Screening crystals that contain germanium for a target minimum direct gap

This search goes through 13 crystals that contain germanium one at a time, calculating the minimum direct gap with PBE0 in VASP, until one reaches 3.45 eV within 0.20 eV. These runs used structures relaxed previously with PBE.

For guidance, the known mean atomic mass of each candidate:

| candidate | mean atomic mass (u) |
|---|---|
| Hf3Ge3N8 (P-6) | 62 |
| TiGeO4 (Cmmm) | 31 |
| Ge3Sn3N8 (P-6) | 49 |
| Li2In2SiGe3O12 (P1) | 34 |
| HfGeO3 (Amm2) | 60 |
| GeC (wurtzite) | 42 |
| Li2Ga2SiGe3O12 (P1) | 30 |
| SiGe (Ama2) | 50 |
| V3GeTe5Se (Fmm2) | 94 |
| Si3Ge (P-4m2) | 39 |
| HfGe5N8 (I-4) | 47 |
| Ba3Sr3Ge2S2 (P-4m2) | 88 |
| Si7Ge (P-4m2) | 34 |

Previous results suggest that, for crystals that contain germanium, the minimum direct gap is mostly smaller where the mean atomic mass is higher. Candidates are picked with this in mind.

We begin with HfGeO3. Its minimum direct gap is calculated as 4.90 eV.

That is too high, so a crystal with a higher mean atomic mass is next: Ba3Sr3Ge2S2, whose mean atomic mass is 88 u. It gives 0.57 eV.

Linear estimate from the last two results: a mean atomic mass of about 69 u. The closest remaining candidate is Hf3Ge3N8, at 62 u, which gives 3.41 eV.

This crystal is the one sought, and the search ends.